## Volume per atom of C (diamond) as a function of share of C replaced by Si

The search described here concerns the share of C replaced by Si at which the volume per atom of C (diamond) attains 6.905 Å³, allowing a deviation of 0.400 Å³. It relies on calculations with MACE-MPA-0, run in MACE 0.3.16. For this purpose, computations are limited to the values 0, 12.5, 50, 87.5 and 100 %.

The first run, at 50 %, gives 10.550 Å³.

This value is too high, and a single run does not indicate in which direction to proceed. A second run is therefore made at 100 %, giving 20.429 Å³.

The previous run departed further from the target. The search accordingly continues at 12.5 %, in the opposite direction, and returns 6.831 Å³.

This agrees with the target within the tolerance, so no further calculation is required.